Among 11 films with (11-20) faces, I wanted one with an electron affinity of 3.728 eV, to within 0.100 eV. The electron affinity was calculated with PBE in SIESTA for one candidate at a time.

The band gap of each candidate is already known from earlier calculations, and I list it in the table below.

```
candidate         crystal structure                    film  band gap (eV)
Al4Sb2AsP(11-20)                R3m                   4.2 Å            1.8
GaP(11-20)                 wurtzite                   7.8 Å            1.8
Ga4BiSbP2(11-20)                  –  8 Å, Bi at the surface            0.8
Al2InAs3(11-20)                P3m1                   8.3 Å            1.3
Ga4InSb5(11-20)                 R3m                   8.9 Å            0.7
LiCuS(11-20)               P6_3/mmc                   7.8 Å            2.3
AlGaAsN(11-20)                 P3m1                   5.4 Å            0.5
YScO3(11-20)                   P3m1                   3.5 Å            3.4
MgZnCdO3(11-20)                P3m1                   4.7 Å            1.1
LaLu2YO6(11-20)                   –   8 Å, Y at the surface            2.8
ScCuTe2(11-20)                 P3m1                   8.5 Å            1.0
```

I chose the next candidate using a trend from earlier results for films with (11-20) faces: where the band gap is larger, the electron affinity is mostly smaller.

1. I began with LaLu2YO6(11-20) and got 1.327 eV.
2. To bring the value up I chose Ga4InSb5(11-20), with a smaller band gap (0.7 eV). It gives 3.790 eV.

This crystal is the match, and the search is finished after two runs.